SnPb2S3 (Immm): setting the mean nearest-neighbour distance by biaxial strain in the (001) plane

Using UPET 0.3.1 with PET-MAD-S 1.6, we look for the biaxial strain in the (001) plane at which the mean nearest-neighbour distance of SnPb2S3 (Immm) comes to 2.966 Å, to within 0.001 Å. Sampling is restricted to 0, +1.5, +3 and +4.5 %, with nothing in between.

At 0 %, the first run gives 2.946 Å. Next is +1.5 %, chosen because stretching a crystal usually moves its atoms apart and the value so far is too low. It gives 2.952 Å. By a linear estimate, the target lies at about +5.0 %. Running at the nearest setting, +4.5 %, yields 2.966 Å. The target of 2.966 Å is met within the tolerance, and the search is complete after three runs.